At what pressure does the mean nearest-neighbour distance of BaCaCu2O4 (Amm2) reach 2.020 Å, within 0.001 Å? Calculations with PET-OMAD-S in UPET 0.3.1 are used to answer this. Calculations are available only at 0, 2, 4 and 8 GPa.

The first run, at 0 GPa, gives 2.031 Å. It is known that pressure usually brings the atoms closer together. With the value so far too high, the search moves to 4 GPa, which yields 2.020 Å. This run is within the tolerance, and the search concludes after two runs.